Target: an in-plane stress of 3.6 GPa for Sc3CoC4 (Immm), within 0.7 GPa. The setting to vary is the biaxial strain in the (001) plane. All runs use PET-MAD-S 1.6 in UPET 0.3.1. Settings are fixed in advance. They are -2, -1, +1 and +2 %, and runs are possible at these only.

A first calculation at +2 % gives 6.5 GPa.

So far the result is too high. Since more stretching needs more tensile stress, the search moves to +1 %. That run gives 3.4 GPa. The result meets the target of 3.6 GPa within the tolerance. The search stops after two runs.